### Matching a target effective hole mass within a set of crystals of 5 elements

Sought: which of 10 crystals of 5 elements has an effective hole mass of 0.90 mₑ, within 0.06 mₑ. The effective hole mass is calculated with PBEsol in VASP 6.6.1, one candidate at a time.

Earlier calculations give the following values of band gap for the candidates.

```
candidate,structure,band gap (eV)
HfSiGeSnO8,Pmmm,1.409
Al5In2SbAsP5,Cm,0.792
Mg5HgTe3Se2S,Cm,1.282
YAlGaBiO6,R3,2.904
Y2Al3GaIn2O12,R3,3.155
Rb3Ge3I6Br2Cl,Cm,0.522
HfTiSiGeO8,Imm2,1.400
Cs2BaSnBr5Cl,Amm2,1.871
Li4GeSn3N4O4,P1,1.837
YAl2Ga2InP6,Cm,1.187
```

Among crystals of 5 elements, a larger band gap has mostly gone with a larger effective hole mass in earlier results. The choice is guided by this. A first calculation, for HfSiGeSnO8, gives 1.86 mₑ. The value lies above the target. A smaller band gap is therefore sought, and Rb3Ge3I6Br2Cl, at 0.522 eV, gives 0.07 mₑ. The last two results, joined by a straight line, point to a band gap of about 0.933 eV. Nearest among those left is Al5In2SbAsP5 (0.792 eV), which gives 0.36 mₑ. A straight line through the last two results puts the target at a band gap of about 1.295 eV. Of those left, Mg5HgTe3Se2S comes nearest (1.282 eV) and gives 0.38 mₑ. Below target, so the next candidate has a larger band gap: HfTiSiGeO8 at 1.400 eV, giving 1.69 mₑ. Result of the search: no match. The band gap of the wanted crystal is bounded by the results so far and by the search rule to the range from 1.282 eV to 1.400 eV. The untried candidates include no crystal in this range. The closest value, 0.38 mₑ, was obtained for Mg5HgTe3Se2S.